Search for the strain along [100] under uniaxial stress at which La2ZrTiO7 (Cmc2_1) reaches a target transverse strain

It is to be determined at which strain along [100] under uniaxial stress the transverse strain of La2ZrTiO7 (Cmc2_1) reaches 0.83 %, within 0.09 %. This is answered by calculations with MACE-MPA-0 in MACE. Runs are restricted to the settings -2, -1, +1 and +2 %.

A first calculation at +2 % yields -0.90 %. The value obtained so far is too low. Since a crystal that is stretched in one direction usually shrinks across it, the next run is made with +1 %, which gives -0.30 %. A straight line through the last two runs reaches the target at about -0.9 %. The nearest available setting, -1 %, is used next and gives 0.42 %. From a linear estimate based on the last two results, the target is expected near -2.1 %. The closest setting that can be used is -2 %, where 0.86 % is obtained. The search therefore ends, the target of 0.83 % having been reached within the tolerance after four runs.

The runs are summarized in the following table in chronological order.

```
strain (%)  transverse strain (%)
2                           -0.90
1                           -0.30
-1                           0.42
-2                           0.86
```